I sought the pressure at which the shear modulus of LiCl (rock salt) comes to 36 GPa with a tolerance of 1 GPa, running PBE calculations in Quantum ESPRESSO at several settings. The available data are limited to the settings 0, 2.5, 5 and 7.5 GPa.

The run at 0 GPa, with which I began, gives 20 GPa. I began at one end of the range of settings, and the result there was too low. All remaining candidates lie on the opposite side, so the second run uses 5 GPa. It gives 31 GPa.

Drawing a straight line through the two most recent points, I expect the target at about 7.3 GPa. The nearest setting I can use is 7.5 GPa, giving 35 GPa. The result falls within the tolerance, and three runs were enough to reach it.

All of the runs discussed so far appear in the table that follows, in the order in which I performed them.

| pressure (GPa) | shear modulus (GPa) |
|---|---|
| 0 | 20 |
| 5 | 31 |
| 7.5 | 35 |